Our goal is a maximum zone-centre phonon frequency without LO shift of 262.5 cm⁻¹, within 20.0 cm⁻¹, and the candidates are 12 crystals of space group R-3m that contain bromine. Each is calculated separately with PBEsol using VASP 6.6.1. The bulk modulus of every candidate is already known from earlier calculations, as the following table shows.

| candidate | bulk modulus (GPa) |
|---|---|
| Ca2AsBr | 35 |
| Na4TlBrCl4 | 24 |
| Ba2CuBrO2 | 46 |
| Sr2BrN | 50 |
| Ca2BrN | 61 |
| Li4BrN | 40 |
| Cs2Cd2Br3F3 | 41 |
| NaAgBr2 | 33 |
| Ba2BrN | 43 |
| Ca2PBr | 38 |
| Cs2Cd2I3Br3 | 26 |
| Sr2PBr | 33 |

The choice of candidates is guided by what earlier results show for crystals of space group R-3m that contain bromine, namely that those with a higher bulk modulus mostly have a higher maximum zone-centre phonon frequency without LO shift.

For the first candidate, Ca2AsBr, the maximum zone-centre phonon frequency without LO shift is found to be 235.1 cm⁻¹. Because the last value is too low, the next candidate should have a higher bulk modulus. Ca2PBr, at 38 GPa, is chosen and yields 265.1 cm⁻¹. This crystal is therefore the one the search was looking for.